### Which of the crystals that contain sulfur has the wanted density

Here we search 10 crystals that contain sulfur for a density of 8.90 g/cm³, allowing 0.20 g/cm³. The calculations use PBEsol in VASP 6.6.1 and treat one candidate at a time. The following table shows the mean atomic mass for all candidates, taken as known.

```
candidate      structure  mean atomic mass (u)
OsSnS             Pmn2_1                   114
ZrHfSiSnS8          Pmmm                    56
ZnAlGaS4             I-4                    41
Ga2Cu2SeS3            Pc                    55
InS                 Pnnm                    73
Mg3CdS4             P3m1                    39
Hf3S3N2            P-62m                    82
ZnCd2Hg3Te3S3         Cm                   114
Mg5TeSeS3             Cm                    42
SnPb3TeSe2S         Pmm2                   132
```

Earlier results for crystals that contain sulfur show that those with a higher mean atomic mass mostly have a higher density. We use this to guide the choice of candidates.

1. Our starting candidate is OsSnS. Its density turns out to be 10.55 g/cm³.
2. We are above the target, and a crystal with a lower mean atomic mass comes next: Hf3S3N2, at 82 u. Its result is 8.88 g/cm³.

This is close enough to the target, so we have found the crystal in question.